Calculations with MEAM, run in LAMMPS, were used to find the biaxial strain in the (11-20) plane that brings the density of Y (hcp) to 4.494 g/cm³, allowing a deviation of 0.008 g/cm³. For this question the available runs cover -1.5, -0.75, 0, +0.75 and +1.5 % only.

The search begins at 0 %, where the result is 4.450 g/cm³.
Given that stretching a crystal usually lowers its density, a result that is too low calls for a move toward -0.75 %. The run there gives 4.492 g/cm³.
The result lies within the allowed deviation from the target, so the search ends after two runs.